The strain along [010] under uniaxial stress that brings the mean nearest-neighbour distance of Mg3ZnO4 (Cmmm) to 2.0733 Å ± 0.0020 Å is sought, using rigid-ion Morse in LAMMPS 22 Jul 2025. The available settings are limited to -2.4, -1.6, -0.8 and 0 %. No other values can be run.

A first calculation at -0.8 % yields 2.0913 Å. Stretching a crystal usually moves its atoms apart. As the value is too high, -2.4 % is the next setting to try. It gives 2.0575 Å. A straight line through the last two runs reaches the target near -1.65 %. The nearest available setting, -1.6 %, gives 2.0744 Å. The search ends at -1.6 %: 2.0744 Å meets 2.0733 Å, after three runs.